Goal: among 12 crystals that contain scandium, one with an effective hole mass of 0.71 mₑ, within 0.06 mₑ. The effective hole mass is calculated per candidate with PBEsol in the unnamed code. Previous calculations provide the band gap of each candidate. The table lists them.

\begin{tabular}{lrr}
\hline
candidate & structure & band gap (eV) \\
\hline
ScBN2 & P3m1 & 1.53 \\
YScAg2S4 & Cmm2 & 0.99 \\
La2ScInO6 & R-3 & 4.32 \\
LaScAl2O6 & P-3m1 & 3.55 \\
YSc3Al4In4N12 & P3m1 & 1.60 \\
Sc4GaN5 & C2/m & 0.34 \\
ScTa3O9 & Pnma & 2.72 \\
Sc2AlN3 & P2\_1/m & 0.34 \\
ScAl2InO6 & R3 & 3.47 \\
YScAl2O6 & I-42m & 3.02 \\
YScO3 & Pmn2\_1 & 2.17 \\
Sc2Al2SiO8 & C2/m & 3.80 \\
\hline
\end{tabular}

The search is guided by earlier results for crystals that contain scandium: where the band gap is larger, the effective hole mass is mostly larger too.

Starting with LaScAl2O6, we get 1.67 mₑ.

This is too high, so the next candidate has a smaller band gap: YSc3Al4In4N12, with 1.60 eV. It gives 0.71 mₑ.

This crystal meets the target of 0.71 mₑ, and the search stops here.